A search is made among 13 crystals of space group R-3 for an elastic constant C33 of 257.19 GPa, within 10.00 GPa. One candidate at a time is calculated, with PET-MAD-S 1.6 in UPET 0.3.1. Earlier calculations give the following values of mean nearest-neighbour distance for the candidates.

| candidate | mean nearest-neighbour distance (Å) |
|---|---|
| ZnGeO3 | 1.90 |
| LiBiBr6 | 2.72 |
| Si | 2.35 |
| Li2MoGeSe6 | 2.53 |
| CuAuSn2 | 2.63 |
| ZnSnO3 | 2.03 |
| MgSnO3 | 2.04 |
| ZnSiO3 | 1.81 |
| GaInF6 | 1.91 |
| Li2SbPO6 | 1.78 |
| Al6Ag | 2.82 |
| TeSO6 | 1.70 |
| Zr3CN | 2.27 |

Previous results for crystals of space group R-3 indicate that a larger mean nearest-neighbour distance mostly comes with a lower elastic constant C33. Candidates were chosen with this in mind.

ZnSiO3 is calculated first. Its elastic constant C33 comes out as 337.41 GPa. The result is too high, so a crystal with a larger mean nearest-neighbour distance is taken next: MgSnO3, with 2.04 Å. It gives 252.30 GPa. With this, a crystal matching the target of 257.19 GPa is identified. The search ends here.